Calculations with PET-OMat-S in UPET 0.3.1 were used to determine the strain along [100] under uniaxial stress for which SiGe2Sn (Cm) reaches a uniaxial stress of 2.927 GPa, within 0.300 GPa. Calculations are available only at -3, -1.5, +1.5 and +3 %, so the answer is limited to these settings.

The first run, at +1.5 %, gives 1.518 GPa. Given that more stretching needs more tensile stress, a value that is too low points toward +3 %, and the run there gave 2.992 GPa. With this the target of 2.927 GPa is met within the tolerance, and the search is complete.